## Selection from crystals that contain indium by longitudinal speed of sound

The aim is to identify, among 10 crystals that contain indium, one with a longitudinal speed of sound of 3.47 km/s (within 0.09 km/s), calculating candidates one after another with PET-OMat-S in UPET.

Each candidate's mean atomic mass, known before the search, is shown below.

| candidate | mean atomic mass (u) |
|---|---|
| In8SbAs2P5 (R3m) | 84.1 |
| Ga4In4Bi3SbAs4 (R3m) | 111.7 |
| GaIn4Sb3As2 (R3m) | 104.4 |
| In2NiPd (C2/m) | 98.7 |
| InPd4Bi (P-6m2) | 124.9 |
| AlGa3InP5 (R3m) | 50.6 |
| InTlCu2Se2S2 (P-4) | 83.5 |
| Sc3Al3Ga3In2BN12 (P3) | 34.7 |
| Ga2In2Sb3As (Pmm2) | 101.2 |
| GaIn5As2P4 (P1) | 76.5 |

Among crystals that contain indium, a higher mean atomic mass has mostly gone with a lower longitudinal speed of sound in earlier results, and the choice of candidates follows this trend.

The first candidate is AlGa3InP5, with a calculated longitudinal speed of sound of 5.84 km/s.

The value lies above the target. The search therefore moves to Ga2In2Sb3As, whose mean atomic mass of 101.2 u is higher, and obtains 3.67 km/s.

A linear estimate from the last two results places the target near a mean atomic mass of 105.9 u, so GaIn4Sb3As2, at 104.4 u the closest among those left, is calculated next. It yields 3.57 km/s.

Too high. A crystal with a higher mean atomic mass is chosen, Ga4In4Bi3SbAs4 (111.7 u), and gives 3.49 km/s.

The search thus ends with this crystal, which meets the target within the tolerance.